# A survey of single layers for a chosen electron affinity

Calculations with SIESTA at the WC level are applied to 10 single layers, one at a time, to find a crystal whose electron affinity is 5.2 eV within 0.1 eV. The structures had been optimised beforehand with PBEsol, a different method from that of the present calculations.

The table below lists the band gap of each candidate, taken from earlier calculations.

| candidate | band gap (eV) |
|---|---|
| Ge5SnSe8S4 | 0.170 |
| SiP | 1.684 |
| BiSbTeS2 | 1.131 |
| BiSbTeSeS | 1.016 |
| SiAs | 1.591 |
| GeSn2Se4S2 | 0.559 |
| MgNiBr3Cl | 0.908 |
| Ge3Sn3Se8S4 | 0.388 |
| MoSe2 | 1.603 |
| Bi2Sb2Te2SeS3 | 1.052 |

For single layers, earlier results show that the band gap and the electron affinity mostly move in opposite directions, with a larger band gap usually coinciding with a smaller electron affinity, and the search made use of this.

The search starts with SiP, for which the calculation gives 3.9 eV. Because the last value is too low, GeSn2Se4S2 is chosen next for its smaller band gap of 0.559 eV, yielding 5.4 eV. As the result exceeds the target, the search turns to a crystal with a larger band gap, namely MgNiBr3Cl (0.908 eV), and obtains 5.3 eV. As this result meets the target within the tolerance, this crystal is the one being looked for, and the search was complete after three runs.